From a set of 10 films that contain nickel, a crystal with a density of states near the Fermi level of 0.335 states/eV per atom, allowing a deviation of 0.030 states/eV per atom, is to be found. Each candidate is calculated individually in the unnamed plane-wave code at the r2SCAN level. Below, each candidate is listed with its mean nearest-neighbour distance from earlier calculations.

```
candidate           crystal structure                     film  mean nearest-neighbour distance (Å)
LaNi2Ge2(100)                  I4/mmm                    8.3 Å                                2.449
LaNiSi(100)                    I4_1md                    6.3 Å                                2.525
NiSi(100)                        Pmmn                    4.4 Å                                2.292
Ta2Ni3(100)                    P4/nmm                    4.7 Å                                2.491
Ni4Mo(101)                       I4/m                    8.9 Å                                2.429
Al3NiRu(100)                     I4mm                   10.7 Å                                2.470
LaNi2P2(100)                   I4/mmm                    7.9 Å                                2.343
NiS(11-20)                        R3m                   18.8 Å                                2.215
YNi(001)                            –  11 Å, Ni at the surface                                2.596
CoNi2IrSi2Ge2(001)                  –   9 Å, Ir at the surface                                2.321
```

For films that contain nickel, it is known from earlier results that a larger mean nearest-neighbour distance is mostly accompanied by a higher density of states near the Fermi level. This trend is used to select the next candidate. As the first candidate, Ni4Mo(101) is calculated, and its density of states near the Fermi level comes out as 0.991 states/eV per atom. This result is above the target, so a crystal with a smaller mean nearest-neighbour distance is taken next: NiSi(100), whose mean nearest-neighbour distance is 2.292 Å. It gives 0.317 states/eV per atom. The target is thereby met within the tolerance, and this crystal is taken as the one looked for.